The aim is to find the biaxial strain in the (001) plane that brings the density of LaS (rock salt) to 5.693 g/cm³, within 0.020 g/cm³. Each run is a PBEsol calculation in GPAW. For reference, the available settings are -2, -1, 0, +1 and +2 %, and no others.

The first run, at 0 %, gives 5.801 g/cm³.

A value that is too high calls for a change of setting, and stretching a crystal usually lowers its density. The next choice is +1 %, with a result of 5.698 g/cm³. This falls within the tolerance, so the search is complete.